**Setting the minimum direct gap of YAlO3 (R-3c) by varying the biaxial strain in the (0001) plane**

We determine the biaxial strain in the (0001) plane at which YAlO3 (R-3c) has a minimum direct gap of 4.5 eV. The tolerance is 0.1 eV. Calculations use PBE as implemented in VASP 6.6.1. Calculations are available only at -1.5, 0, +1.5 and +3 %.

At -1.5 %, the first calculation yields 5.2 eV.

A value that is too high results from the first, extreme setting. Only the settings on one side stay in play. +1.5 % follows and gives 4.8 eV.

We draw a straight line through the last two results. It reaches the target at about +3.7 %. At +3 %, the nearest option, we obtain 4.5 eV.

This agrees with the target within the tolerance, and the search ends.